## Determination of the strain along [100] under uniaxial stress that yields a prescribed mean nearest-neighbour distance in SiGe (Cm)

Calculations with Tersoff in LAMMPS are used to find the strain along [100] under uniaxial stress for which SiGe (Cm) attains a mean nearest-neighbour distance of 2.392 Å, to within 0.001 Å. The settings considered here are restricted to -3, -1.5, 0, +1.5 and +3 %.

A first calculation at 0 % gives 2.400 Å. It is known that stretching a crystal usually moves its atoms apart. With the current value too high, the calculation was therefore repeated at −3 %, which yielded 2.384 Å. A straight line through the last two runs reaches the target at about −1.5 %. The nearest available setting, −1.5 %, gives 2.392 Å. This lies within the tolerance, and the search was concluded after three runs.